The aim is to find the share of Ge replaced by Si that brings the lattice parameter b of GeSn (Imm2) to 14.2536 Å, within a tolerance of 0.0200 Å. The calculations are carried out with PBE in VASP. No settings other than 0, 25, 50, 75 and 100 % could be computed in this series.

Starting at 0 %, the calculation yielded 14.3665 Å. Because the first run was made at the extreme setting and its result was too high, the search can proceed in one direction only. The run at 50 % followed and gave 14.2006 Å. A linear estimate from the last two results places the target near 34 %. The run at 25 %, the closest setting available, gave 14.2665 Å. The target is thus met within the tolerance, and the search concludes.